## Going through crystals that contain strontium to match a maximum zone-centre phonon frequency without LO shift

Which of 10 crystals that contain strontium has a maximum zone-centre phonon frequency without LO shift of 707.5 cm⁻¹, within 20.0 cm⁻¹? To find out, we run SevenNet-l3i5+D3(BJ) calculations in SevenNet, one candidate per run.

Here is the mean atomic mass of each candidate, which is already known:

```
candidate	structure	mean atomic mass (u)
SrCaSn2O6	P4/mmm	46
Sr2I3Br	P3m1	106
SrCaTiSnO6	P4mm	39
SrTi2PbO6	Amm2	49
Sr2HfTiO6	I4/m	50
SrZrAl2O6	R32	33
Sr2HfTiO6	Pmm2	50
BaSrTe2O6	Pm	58
Sr2TiPbO6	I4/m	53
SrHfSe3	P4mm	101
```

Going by earlier results for crystals that contain strontium, those whose mean atomic mass is higher mostly have a maximum zone-centre phonon frequency without LO shift that is lower. That steers the next pick.

The first candidate is SrTi2PbO6, and it gives 771.8 cm⁻¹.

That is too high, so a crystal with a higher mean atomic mass comes next: Sr2TiPbO6, with a mean atomic mass of 53 u. It gives 725.6 cm⁻¹.

So the search is over, since this crystal is the one being looked for.